### A target volume per atom among crystals of space group Pm

The question is which of 13 crystals of space group Pm has a volume per atom of 17.923 Å³. A tolerance of 0.400 Å³ is allowed. Each candidate is calculated one at a time with PBE+D3(BJ) in the unnamed code.

Below, each candidate appears with its known mean atomic mass.

```
candidate  mean atomic mass (u)
TiSnSe2S2                  64.8
NbMo3S8                    53.1
NbWS4                      67.5
TaSnSe2S2                  87.0
NbMo3Se8                   84.4
NbInSe2S2                  71.6
In4TeSe2S                  97.1
ZrHfP2I2                   97.6
ReW2MoS8                   75.5
NbMo3Te8                  116.8
Hf4TeSeS6                  92.7
Mo4Te3Se5                  96.8
CrTeO6                     34.4
```

We limit the rule to crystals of space group Pm. For these, earlier results show that a higher mean atomic mass mostly means a larger volume per atom. The next candidate is chosen accordingly.

1. TaSnSe2S2 is calculated first. Its volume per atom is 22.957 Å³.
2. The result lies above the target. So we move to a lower mean atomic mass. NbWS4, with 67.5 u, gives 17.803 Å³.

That is the crystal we wanted. The search took two runs.